Which pressure gives SrZn2Sb2 (P-3m1) the wanted change in volume per atom

The target is a change in volume per atom of −4.15 % for SrZn2Sb2 (P-3m1), within 0.40 %, and the setting to find is the pressure. The runs used PET-MAD-S 1.6 in UPET. The available settings for runs are 2, 4, 6 and 8 GPa, and no others.

The first run, at 4 GPa, gives −7.28 %. This is below the target, and the direction is not yet known. A second run at 8 GPa gives −12.49 %. A linear estimate through the last two runs gives about 1.6 GPa. 2 GPa is the nearest setting there, with −3.98 %. This meets the target of −4.15 % within the tolerance, and the search stops after three runs.